# On the formation energy of crystals that contain strontium and the choice of a crystal with a set value

To find which of 11 crystals that contain strontium reaches a formation energy of −3.2968 eV/atom to within 0.0700 eV/atom, candidates were calculated in turn using PBEsol as implemented in VASP 6.6.1. For each candidate, the volume per atom had already been calculated. These values are as follows.

| candidate | volume per atom (Å³) |
|---|---|
| BaSrTiSnO6 (P4mm) | 13.0 |
| BaSr3Si4N8 (Cm) | 14.0 |
| Sr2Zr3SnO9 (P4/mmm) | 14.1 |
| Ba3SrTaNbSe9 (P3m1) | 30.5 |
| SrHfSb2S2 (P4mm) | 23.6 |
| BaSrNbBiO6 (I-4) | 15.0 |
| SrZnNF (P4/nmm) | 14.0 |
| SrCaTi2O6 (Cmcm) | 11.5 |
| Sr2TaRuO6 (P4/mmm) | 12.6 |
| BaSrRuO4 (I4mm) | 14.2 |
| SrCaW2O8 (I-4) | 13.7 |

Among crystals that contain strontium, a larger volume per atom has in earlier results mostly gone with a higher formation energy, which served as a guide in choosing the next candidate. Starting with Sr2TaRuO6, the calculation gives a formation energy of −2.5581 eV/atom. Too high a value calls for a smaller volume per atom, so SrCaTi2O6, with 11.5 Å³, follows and gives −3.2714 eV/atom. This crystal is therefore the one that was sought, and the search ended there.